A volume per atom of 12.681 Å³, to within 0.300 Å³, is sought among 9 crystals with the Heusler structure. One candidate at a time is calculated with optB88-vdW in CP2K. Known values of the mean atomic mass are given for all candidates in the following table.

```
candidate  mean atomic mass (u)
LuPd2Sn                  126.63
Sc2AgAu                   98.69
Mg2AgAu                   88.36
YPd2Sn                   105.11
Al2CoRu                   53.49
CaCdAu2                  136.61
Al2RhRu                   64.49
AlRu2Mo                   81.27
Al2NiRu                   53.43
```

Among crystals with the Heusler structure, those with a higher mean atomic mass have mostly been found to have a larger volume per atom as well. The choice is guided accordingly. For LuPd2Sn, the first candidate, a volume per atom of 19.231 Å³ is calculated. As the value lies above the target, Al2RhRu is selected, having a lower mean atomic mass of 64.49 u. It gives 13.552 Å³. By a straight line through the last two points, the target lies near a mean atomic mass of 54.96 u. Al2CoRu, with 53.49 u, comes closest and gives 12.654 Å³. The search is ended here, since this crystal is the one sought. It was found after three runs.